### Finding the strain along [001] under uniaxial stress that gives WMoO6 (P2_1/m) a chosen density

The aim here is a density of 6.286 g/cm³ for WMoO6 (P2_1/m), to within 0.008 g/cm³, by adjusting the strain along [001] under uniaxial stress. Each trial is a calculation with rev-vdW-DF2 in VASP. Only the following settings can be computed: -3, -2, -1 and 0 %.

At 0 %, the starting point, the result is 6.122 g/cm³. The value so far is too low. Since stretching a crystal usually lowers its density, the next setting to try is -1 %, on the side this points to. It gives 6.174 g/cm³.

A linear estimate from the last two runs puts the target near -3.2 %. The nearest setting we can use is -3 %, and it yields 6.281 g/cm³. The target of 6.286 g/cm³ has now been reached closely enough, and the search finishes after three runs.

Taken together, the runs described above look like this, listed in the order they were performed.

| strain (%) | density (g/cm³) |
|---|---|
| 0 | 6.122 |
| -1 | 6.174 |
| -3 | 6.281 |